At which pressure does the lattice parameter a of Cu5Ir (R-3m) reach 4.375 Å, within 0.003 Å? Calculations with MACE-MPA-0 in MACE 0.3.16 are used to answer this question. Calculations are available only at the following settings: 0, 1.5, 3 and 6 GPa.

The search begins at 0 GPa, where the result is 4.381 Å. It is well established that pressure usually shortens the lattice parameters. As the current result was too high, the setting 3 GPa was the sensible next choice, and it returned 4.351 Å. Since the target falls between the values found at 0 GPa and 3 GPa, a setting in between, 1.5 GPa, is tried next. The result is 4.365 Å. This search finds no suitable setting. The results for the neighbouring settings 0 GPa and 1.5 GPa enclose 4.375 Å, though neither comes within the tolerance. The nearer result belongs to 0 GPa, at 4.381 Å, and a linear interpolation between the pair meets the target at about 0.6 GPa.

All runs mentioned in the preceding account appear in the table below, listed in the order in which they were performed.

```
pressure (GPa),a (Å)
0,4.381
3,4.351
1.5,4.365
```